**A crystal with the wanted maximum zone-centre phonon frequency without LO shift among crystals of four elements**

Target: a maximum zone-centre phonon frequency without LO shift of 316 cm⁻¹, within 8 cm⁻¹, among 11 crystals of four elements. Each candidate is calculated separately with PET-OMat-S in UPET. Here is the bulk modulus for each candidate, taken from earlier calculations.

| candidate | structure | bulk modulus (GPa) |
|---|---|---|
| BaHfBiSb | R3m | 46.5 |
| In4BiSbP2 | Pmm2 | 41.8 |
| AlIn6Sb5As2 | R3m | 40.5 |
| MgMnTeSe | Pmm2 | 41.0 |
| Co3PtSi2Ge2 | Pm | 166.5 |
| Nb2FeCoS2 | Pm | 136.1 |
| NbCo4Ni3Si4 | Pm | 190.0 |
| Mg3Zn3Cd2Se8 | Cmm2 | 48.5 |
| Mn2CdSnO6 | P-3m1 | 139.5 |
| In4CdP4S | R3m | 57.1 |
| TiNbSi2Ge2 | C2 | 139.7 |

For crystals of four elements, previous results show the maximum zone-centre phonon frequency without LO shift is mostly higher where the bulk modulus is higher. We use this to pick the next candidate.

The first run is for TiNbSi2Ge2: 361 cm⁻¹.

The result is above the target, so the next candidate should have a lower bulk modulus. Nb2FeCoS2 has 136.1 GPa and comes out at 408 cm⁻¹.

Against the rule of thumb, Nb2FeCoS2 moved away from the target. Bulk modulus is a guide, not the whole story. Since the value is too high, the next candidate should have a lower bulk modulus. I take In4CdP4S (57.1 GPa), which yields 318 cm⁻¹.

That matches the target of 316 cm⁻¹, and the search is done after three runs.